At which biaxial strain in the (001) plane does CoNi2PtSi4 (Pm) have a strain normal to the plane of 1.3 %, within 0.3 %? We answer this question with SevenNet-l3i5 calculations in SevenNet 0.13.0. Our runs are limited to the settings -2, -1, +1 and +2 %.

The search starts at -2 %, where the result is 2.7 %.

So far the result is too high. We know that a crystal that is stretched in a plane usually gets thinner across it. This points to +1 %, which yields -1.4 %.

The last two runs suggest, by a straight line, that the target lies at about -1.0 %. We therefore run at -1 %, the closest available choice, and get 1.4 %.

The result falls within the tolerance, so no further run is needed.

The following table summarises each run of this search in the order it takes place.

\begin{tabular}{lr}
\hline
strain (\%) & normal strain (\%) \\
\hline
-2 & 2.7 \\
1 & -1.4 \\
-1 & 1.4 \\
\hline
\end{tabular}